Finding the biaxial strain in the (0001) plane that gives Si3N4 (P31c) a desired minimum direct gap

Calculations with HSE06@PBE in GPAW are used to determine the biaxial strain in the (0001) plane at which Si3N4 (P31c) reaches a minimum direct gap of 6.28 eV, allowing a deviation of 0.03 eV. The crystal structures used in these calculations had previously been relaxed with PBEsol. Calculations are available only at -2.25, -1.5, -0.75 and 0 %, so the answer can be given only in terms of these settings.

The first run, at 0 %, gives 6.19 eV. With the first run at one end of the range producing a value that was too low, only settings lying on one side were left to examine. Of these, -1.5 % came next, and the result was 6.49 eV.

A straight line through the last two runs reaches the target at about -0.45 %. The nearest available setting is -0.75 %, which gives 6.34 eV. The search ends without a setting that meets the tolerance. The target of 6.28 eV lies between the results at the neighbouring settings -0.75 % and 0 %, yet neither comes close enough, the nearer being -0.75 % with 6.34 eV. A straight line between the two results would reach the target at about -0.45 %.

For reference, the table that follows lists every run discussed so far, arranged in the sequence in which it was performed.

| strain (%) | minimum direct gap (eV) |
|---|---|
| 0 | 6.19 |
| -1.5 | 6.49 |
| -0.75 | 6.34 |